This section describes a search among 10 crystals that contain hydrogen for one whose band gap equals 8.425 eV, within 0.090 eV. Each candidate is calculated individually with evGW0@r2SCAN in VASP 6.6.1. All calculations were performed on structures that had been relaxed beforehand with PBEsol.

The known values of mean atomic mass for the candidates are given below.

| candidate | mean atomic mass (u) |
|---|---|
| Na2AlH4ClO4 (P4/nmm) | 15 |
| KHS (Pmc2_1) | 24 |
| Na2ScH4ClO4 (P4/nmm) | 16 |
| LiHS (Pmc2_1) | 13 |
| AgHS (Pmc2_1) | 47 |
| Na2BH4ClO4 (P4/nmm) | 13 |
| KNa3H4S4 (P1) | 20 |
| K3NaH4S4 (P1) | 23 |
| Na2GaH4ClO4 (P4/nmm) | 18 |
| NaHS (Pmc2_1) | 19 |

The selection of candidates is guided by earlier results for crystals that contain hydrogen, in which a higher mean atomic mass mostly goes with a smaller band gap. NaHS is taken as the first candidate. The calculated band gap is 6.080 eV. Being below the target, this result points to a crystal with a lower mean atomic mass. Na2BH4ClO4, whose mean atomic mass is 13 u, gives 8.448 eV. This crystal meets the criterion, and no further candidates need to be examined.